**Search for the pressure that gives BaZnSe2 (P3m1) a target lattice parameter c**

The search concerns BaZnSe2 (P3m1): which pressure gives a lattice parameter c of 7.8852 Å, within 0.0010 Å? It is carried out with AM05 in VASP. Only the settings 0, 0.5, 1, 1.5 and 2 GPa can be used for runs.

First, 0 GPa is tried, giving 7.8978 Å. The value so far is too high. Since pressure usually shortens the lattice parameters, 1 GPa was run next. It gave 7.8854 Å. This is close enough to the target. The search was completed in two runs.